**Which biaxial strain in the (001) plane gives Cu2HgSnSe4 (I-42m) the desired density**

We seek the biaxial strain in the (001) plane that brings the density of Cu2HgSnSe4 (I-42m) to 6.556 g/cm³. The tolerance is 0.008 g/cm³. Calculations use PBEsol in GPAW. Calculations are available only at -2, -1, 0, +1 and +2 %.

We start at 0 %. This gives 6.521 g/cm³.

Because stretching a crystal usually lowers its density, a result that is too low points to -2 %. That setting gives 6.606 g/cm³.

A straight line through the last two runs reaches the target at about -0.8 %. The nearest available setting is -1 %. It gives 6.562 g/cm³.

The result lies within the tolerance. The search ends after three runs.

All runs described above are listed below in order.

```
strain (%)  density (g/cm³)
0                     6.521
-2                    6.606
-1                    6.562
```